The question is which of 11 films that contain tin has an electron affinity of 4.0 eV, within 0.1 eV. The electron affinity is calculated for one candidate at a time with PBEsol in the unnamed plane-wave code. Here is the mean nearest-neighbour distance for each candidate, taken from earlier calculations:

<table>
<tr><th>candidate</th><th>crystal structure</th><th>film</th><th>mean nearest-neighbour distance (Å)</th></tr>
<tr><td>Ba2SnPbO6(100)</td><td>I4/m</td><td>8.9 Å</td><td>2.1557</td></tr>
<tr><td>Sn2S3(010)</td><td>Pnma</td><td>5.7 Å</td><td>2.4390</td></tr>
<tr><td>GeSn5C4(11-20)</td><td>R3m</td><td>3.7 Å</td><td>2.1169</td></tr>
<tr><td>SnSeS(110)</td><td>Imma</td><td>5.3 Å</td><td>2.5192</td></tr>
<tr><td>SiGeSnN4(010)</td><td>P2_1/m</td><td>7.8 Å</td><td>1.7778</td></tr>
<tr><td>PtSnTe4(110)</td><td>–</td><td>11 Å, Pt at the surface</td><td>2.6899</td></tr>
<tr><td>SnSiO4(100)</td><td>I-4</td><td>5.3 Å</td><td>1.7040</td></tr>
<tr><td>Ge2SnO6(001)</td><td>C2/c</td><td>10.6 Å</td><td>1.8012</td></tr>
<tr><td>CdSn4Se5(100)</td><td>I4/m</td><td>18.6 Å</td><td>2.7863</td></tr>
<tr><td>ZnBeGeSnP4(100)</td><td>I-4</td><td>13.5 Å</td><td>2.2518</td></tr>
<tr><td>Zn2GeSnAs4(100)</td><td>I-4</td><td>14.4 Å</td><td>2.4527</td></tr>
</table>

Earlier results show that, for films that contain tin, those with a larger mean nearest-neighbour distance mostly have a smaller electron affinity. The choice of candidates follows this.

For the first calculation I took SnSeS(110). The result is 4.7 eV. That is too high, so the next candidate should have a larger mean nearest-neighbour distance: CdSn4Se5(100), with 2.7863 Å. It gives 4.0 eV. That is within tolerance, so this crystal is the answer to the search.